**Locating the pressure at which MgPbSeS (R3m) reaches a set volume per atom**

Using SIESTA 5.4.2 with RPBE, we vary the pressure for MgPbSeS (R3m) until its volume per atom comes to 28.54 Å³, within 0.20 Å³. Only the settings 0, 2, 4 and 6 GPa can be computed, and the search is restricted to them.

We start at 0 GPa and obtain 30.01 Å³.

Setting 2 GPa is tried next and gives 28.46 Å³. The choice follows from the last result being too high, since pressure lowers the volume per atom.

This meets the target: at 2 GPa the value is 28.46 Å³, after two runs.

Between the calculated points, 28.54 Å³ itself would fall at roughly 1.90 GPa.